## On the pressure required for a given lattice parameter a of HgSnTeSe (Ima2)

Calculations with PET-MAD-S 1.6, performed in UPET, are used to determine the pressure at which HgSnTeSe (Ima2) attains a lattice parameter a of 7.065 Å, to within 0.010 Å. The set of settings at which calculations were possible is limited to 0, 1.5, 3 and 6 GPa.

The first calculation, at 0 GPa, gives 7.257 Å. Given that the present result is too high, and given that pressure usually shortens the lattice parameters, the appropriate next setting is 3 GPa. It gives 7.145 Å. On a linear estimate from the last two points, the target should be reached at roughly 5.1 GPa. At 6 GPa, the nearest setting available, the calculation gives 7.059 Å. The result is therefore within the tolerance, and the search concludes.

The complete sequence of runs is given in the table that follows, beginning with the earliest.

```
pressure (GPa)  a (Å)
0               7.257
3               7.145
6               7.059
```